## Screening crystals of four elements by band gap

Which of 11 crystals of four elements reaches a band gap of 3.5 eV, within 0.1 eV, is settled by calculation. With HSE06@PBE in GPAW, the candidates are treated one at a time. The geometry of each crystal comes from an earlier relaxation with PBEsol, which is a different method from the one used here.

For every candidate the mean atomic mass is already known, and the table below lists it.

\begin{tabular}{lr}
\hline
candidate & mean atomic mass (u) \\
\hline
In6AsPO8 (P23) & 57.7 \\
LiGeBS4 (I-4) & 31.2 \\
Ag6MoGeS8 (Pm) & 67.0 \\
Zn4Pb4SeS7 (Cm) & 87.1 \\
Al2GaSbP2 (Cm) & 51.2 \\
MgCd2Te2Se (Cm) & 97.2 \\
LiInPI (R3m) & 69.9 \\
Mg3PbSe2S2 (Cmmm) & 62.8 \\
Si2GeSnO8 (P3) & 31.3 \\
Rb2InAgF6 (Fm-3m) & 50.8 \\
Li2HClO (Pnma) & 13.3 \\
\hline
\end{tabular}

For crystals of four elements, previous results indicate that the mean atomic mass and the band gap tend to move in opposite directions, those with a higher mean atomic mass mostly having a smaller band gap. We use this to pick candidates.

For Ag6MoGeS8, the first candidate, the calculation gives a band gap of 1.5 eV.

The result lies below the target. We therefore turn to a crystal with a lower mean atomic mass, namely Si2GeSnO8 (31.3 u), and obtain 4.8 eV.

A straight line through the last two points meets the target at a mean atomic mass of about 45.4 u. The nearest candidate left, Rb2InAgF6 with 50.8 u, gives 3.6 eV.

Since the result is within the tolerance, the search has found its crystal.